At which pressure does the lattice parameter c of Sr4ZrTi3O12 (Pmmm) come to 11.1596 Å, within 0.0060 Å? Calculations with PET-MAD-S 1.6 in UPET are used to answer this. Results can be obtained for 0, 2, 4 and 6 GPa, and for no setting in between or beyond.

The first run, at 0 GPa, gives 11.2010 Å. The next run uses 2 GPa and gives 11.1592 Å. It was chosen because the value so far is too high and pressure usually shortens the lattice parameters. This run is within the tolerance. No further settings are tried. From interpolation between the calculated points, 11.1596 Å corresponds to roughly 1.98 GPa.